We want to find the biaxial strain in the (001) plane at which the c-axis Drude plasma energy of YS (rock salt) reaches 7.028 eV, within 0.007 eV. To answer this, we run PBEsol calculations in the unnamed code. For this question, results are available only for -1.6, -0.8, +0.8 and +1.6 %.

Our starting point is +0.8 %. There the result is 6.949 eV. We are too low so far, but one point alone does not show the direction. A run at -1.6 % gives 7.031 eV. That lies close enough to the target of 7.028 eV, and the search is complete after two runs. An interpolation between the runs places 7.028 eV exactly at about -1.512 %.